The biaxial strain in the (001) plane is varied for LaTi2AgO6 (P4/mmm). The aim is a density of 5.92 g/cm³, with a tolerance of 0.01 g/cm³. The unnamed code computes each run with PBE. We can run the calculation at 0, +1.2, +2.4 and +3.6 %, and at no other setting.

First run: at 0 %, the value is 6.08 g/cm³.
The value so far is too high. We know that stretching a crystal usually lowers its density. The next setting is therefore +2.4 %. It gives 5.91 g/cm³.
That lies within the tolerance. The search took two runs.
An interpolation between the runs puts exactly 5.92 g/cm³ at about +2.26 %.